A target electron affinity among films that contain oxygen

Here we search among 10 films that contain oxygen for one with an electron affinity of 6.0 eV, within 0.2 eV. Each candidate is calculated in turn with PBEsol in VASP. We took the crystal structures as relaxed beforehand with PBE.

From earlier calculations, the band gap of each candidate is already known, and the table below lists these values.

| candidate | crystal structure | film | band gap (eV) |
|---|---|---|---|
| HfTiO4(100) | Pmn2_1 | 5.9 Å | 4.06 |
| Al2O3(0001) | R-3c | 8.7 Å | 4.72 |
| TeO2(010) | P2_12_12_1 | 5.1 Å | 3.03 |
| NbNO(110) | I4_1md | 8.4 Å | 1.71 |
| LiAlO2(11-20) | R-3m | 5.7 Å | 3.51 |
| Y2O3(0001) | R-3c | 5.1 Å | 2.15 |
| Cd2As2O7(110) | C2/m | 5.6 Å | 1.86 |
| Sr2MgB2O6(100) | C2/m | 8.0 Å | 3.31 |
| LiTaO3(11-20) | R3c | 10.4 Å | 3.39 |
| SnSiO4(010) | Cmmm | 6.5 Å | 1.52 |

Earlier results for films that contain oxygen show that those with a larger band gap mostly have a smaller electron affinity, and we use this to guide the choice.

For the first candidate, NbNO(110), the calculation gives 4.6 eV. The value is too low. SnSiO4(010) has a smaller band gap, namely 1.52 eV, so it comes next, giving 6.0 eV. The value agrees with the target within the tolerance, and the search is complete after two runs.